Screening of sheets that contain tellurium for a specified interlayer binding energy

This memo sets out a search among 9 sheets that contain tellurium for an interlayer binding energy of 0.3691 J/m² within 0.0080 J/m², calculating one candidate at a time with PET-OMat-S+D3(BJ) in UPET.

The table below lists the layer spacing of every candidate, as obtained in earlier calculations.

| candidate | form | layer spacing (Å) |
|---|---|---|
| InSbTeSe2 | parallel, Te over a deeper Se | 9.48 |
| ZnSnTe2 | parallel, Te over a hollow | 8.17 |
| WTeS | turned 180°, S over W | 6.47 |
| Sb2Te2Se | parallel, Se over Sb | 10.03 |
| Al2TeSe | turned 180°, Se over a hollow | 8.24 |
| MnBi2Te4 | turned 180°, Te over Te | 14.55 |
| Bi2Te3 | turned 180°, Te over Te | 11.26 |
| BiSbTeSe2 | parallel, Se over Te | 9.66 |
| GaTe | parallel, Te over Te | 9.06 |

Among sheets that contain tellurium, a larger layer spacing has generally gone with a lower interlayer binding energy in earlier results, and the search is steered accordingly.

The first calculation, for Bi2Te3, yields 0.1946 J/m². The value falls short of the target. We therefore moved to Al2TeSe, whose layer spacing is smaller at 8.24 Å, and obtained 0.2754 J/m². Next comes WTeS, chosen for its smaller layer spacing of 6.47 Å because the last result was too low, and it yields 0.5959 J/m². From the last two results, a linear estimate puts the target at a layer spacing of roughly 7.72 Å. Among those left, ZnSnTe2 is nearest with 8.17 Å. It yielded 0.3720 J/m². The result lies within tolerance of the target of 0.3691 J/m², so the search closes with this crystal.